# Looking among crystals of three elements for one with a given effective electron mass

The search covers 12 crystals of three elements, looking for an effective electron mass of 0.71 mₑ within 0.02 mₑ, and each candidate is calculated individually with PBEsol in VASP 6.6.1. Here are the values of band gap for the candidates, all from earlier calculations:

\begin{tabular}{lrr}
\hline
candidate & structure & band gap (eV) \\
\hline
Li4CdP2 & R-3m & 0.563 \\
Mg3CdSe4 & P-43m & 1.931 \\
SrPb3S4 & Pm-3m & 0.307 \\
Sr6SnO8 & Fm-3m & 2.409 \\
Si3CO8 & C2/m & 3.079 \\
AlInO3 & Imma & 1.810 \\
Li6MgF8 & Fm-3m & 8.436 \\
GeSb2O6 & P-31m & 1.420 \\
V2Cd2O7 & Fd-3m & 1.454 \\
AlB2N3 & Imm2 & 2.880 \\
Mg3ZnS4 & R-3m & 1.689 \\
CdZnS2 & Pm & 1.266 \\
\hline
\end{tabular}

Among crystals of three elements, earlier results indicate that a larger band gap usually goes with a larger effective electron mass. That trend is used to guide the search.

First up is AlInO3, with a result of 0.28 mₑ.

As the result lies below the target, the search continues with Li6MgF8, where the band gap is larger at 8.436 eV, and obtains 0.74 mₑ.

The result is too high, so a crystal whose band gap is smaller comes next. That is Si3CO8 (3.079 eV), which gives 0.72 mₑ.

That matches the target of 0.71 mₑ, and the search ends after three runs.